Task: find the biaxial strain in the (0001) plane that gave ScGaIn2O6 (R3) a band gap of 3.303 eV, to within 0.004 eV. The calculations were done with r2SCAN+D3(BJ) in the unnamed plane-wave code. Runs could be carried out only at -3.6, -2.4, -1.2 and 0 %, so the search was restricted to these settings.

The search started with a run at 0 %, which gave 3.131 eV. With the first run at the end of the available range and its result too low, every remaining candidate lay on one side. We took -2.4 % next and obtained 3.293 eV.

Moving the right way but not far enough, we took a further step to -3.6 %. It gave 3.311 eV. No setting met the target. The results for -3.6 % and -2.4 %, two neighbouring settings, bracketed 3.303 eV, but both lay outside the tolerance. The nearest was -3.6 % at 3.311 eV, and linear interpolation between them put the target at roughly -3.1 %.